Screening of crystals of space group Aem2 that contain selenium for a specified volume per atom

Which of the 9 crystals of space group Aem2 that contain selenium has a volume per atom of 30.506 Å³, within 0.300 Å³? To answer this, candidates were calculated one after another with PBE in VASP.

For each candidate the mean atomic mass is already available, and the values are listed below.

```
candidate,mean atomic mass (u)
Mg2ZnHgTe3Se,97
In2CdTe2Se2,108
In2CdSe4,94
Cu2ZnSnSe4,78
Li3PSeS3,28
In2CuAgSe4,90
ZnAl2Se4,62
Zn4TeSe2S,72
GaInCu2Se4,78
```

Earlier data for crystals of space group Aem2 that contain selenium suggest that the mean atomic mass and the volume per atom vary together: where the mean atomic mass is higher, the volume per atom is mostly larger as well. The choice of candidates followed this pattern.

The first candidate, Li3PSeS3, gave a volume per atom of 20.686 Å³. Since the value was too low, Cu2ZnSnSe4 was calculated next, its mean atomic mass of 78 u being higher. The result was 24.243 Å³. To raise the value, a candidate with a higher mean atomic mass was selected. Mg2ZnHgTe3Se, with 97 u, gave 31.871 Å³. A linear estimate based on the two latest results puts the target near a mean atomic mass of 94 u. The nearest remaining candidate is In2CdSe4, with 94 u, which yielded 30.427 Å³. This crystal thus satisfies the target of 30.506 Å³ and concludes the search.